The biaxial strain in the (001) plane that gives CuSnO2 (P4mm) a chosen Fermi velocity

The question here is at which biaxial strain in the (001) plane the Fermi velocity of CuSnO2 (P4mm) reaches 4.34 ×10⁵ m/s, within 0.06 ×10⁵ m/s. It is answered with rev-vdW-DF2 calculations in VASP. Calculations for this entry are available only at -1, 0, +0.5 and +1 %.

The first run, at 0 %, gives 3.67 ×10⁵ m/s. The value lies below the target. With only one point it is unclear in which direction to move, so the next run is at -1 %. It gives 4.38 ×10⁵ m/s. The value is close enough to the target of 4.34 ×10⁵ m/s, which ends the search after two runs. An interpolation between the runs places the exact value of 4.34 ×10⁵ m/s at roughly -0.944 %.